Calculations with SevenNet-l3i5+D3(BJ) in SevenNet are used to find, among 8 crystals of space group R3m that contain fluorine, one with a formation energy of -2.05 eV/atom within 0.03 eV/atom. Each calculation treats a single candidate. The table below gives the known mean atomic mass of every candidate.

```
candidate	mean atomic mass (u)
NaYI2F2	67
LiYI2F2	65
YAgI2F2	81
KYI2F2	70
LiCd5O3F5	51
RbLiBrF	48
LiLaH2F2	31
LiScH2F2	15
```

Earlier results for crystals of space group R3m that contain fluorine show that those with a higher mean atomic mass mostly have a lower formation energy. This guides the choice of the next candidate.

The first calculation, for LiScH2F2, yields a formation energy of -1.85 eV/atom. Being above the target, the result points to a crystal with a higher mean atomic mass. For LiLaH2F2, with 31 u, the calculation gives -2.03 eV/atom. This crystal is therefore the one sought, and the search ends.